Finding a match for a given formation energy in crystals of space group Im-3

This memo tracks a search over 10 crystals of space group Im-3. Target formation energy: -0.455 eV/atom, within 0.100 eV/atom. Runs use PBEsol in VASP 6.6.1, one crystal at a time. Earlier calculations give the volume per atom of each candidate:

| candidate | volume per atom (Å³) |
|---|---|
| NiP3 | 14.5 |
| NiAs3 | 17.8 |
| CaRu4Sb12 | 23.5 |
| Ag12W | 17.2 |
| Zr4Zn3SnO12 | 12.0 |
| SrMn7O12 | 10.0 |
| TaAl12 | 17.0 |
| Ti4Zn3SnO12 | 10.4 |
| Hf4Zn3SnO12 | 11.8 |
| Cu12W | 12.4 |

The choice follows a trend seen in earlier results. For crystals of space group Im-3, those with a larger volume per atom mostly have a higher formation energy. Start: CaRu4Sb12, with a formation energy of -0.297 eV/atom. Above target. Next candidate: NiAs3, whose volume per atom is smaller at 17.8 Å³. Result: -0.219 eV/atom. For NiAs3 the result moved away from the target. The volume per atom is a rough guide only. We continue. Since the value is above the target, a crystal with a smaller volume per atom comes next. TaAl12, whose volume per atom is 17.0 Å³, yields -0.055 eV/atom. TaAl12 breaks the rule of thumb. Its result is further from the target, so the volume per atom alone is not enough. The search continues. With the value above the target, NiP3 is chosen for its smaller volume per atom of 14.5 Å³. It yields -0.398 eV/atom. This is the crystal in question, and the search is done.